### Finding the biaxial strain in the (010) plane at which InOF (Fddd) reaches the wanted band gap

Goal: the biaxial strain in the (010) plane at which the band gap of InOF (Fddd) reaches 1.38 eV, within 0.01 eV. Calculations with PBE in VASP 6.6.1 answer this. Calculations can be run at -0.75, 0, +0.75 and +1.5 % and at no other settings.

The first run, at +1.5 %, gives 1.22 eV. Result of the first run: too low, at the end of the range of settings. The search therefore continues on the one remaining side, with +0.75 %, which gives 1.30 eV. By a straight line through the last two points, the target lies near 0.00 %. At 0 %, the closest available, the result is 1.38 eV. This is within tolerance of the target, so the search ends.